For AlGaAsP (P3m1), which biaxial strain in the (0001) plane gives a mean nearest-neighbour distance of 2.3954 Å within 0.0010 Å? Calculations with PBEsol in VASP decide. Given: calculations can be carried out at -1, -0.5, 0, +0.5 and +1 % and at no intermediate or further setting.

Run 1 (-1 %): 2.3844 Å. The value so far is too low. Since stretching a crystal usually moves its atoms apart, the next setting is 0 %, on the side this indicates. It gives 2.3947 Å. This is close enough to the target, and the search ends here after two runs.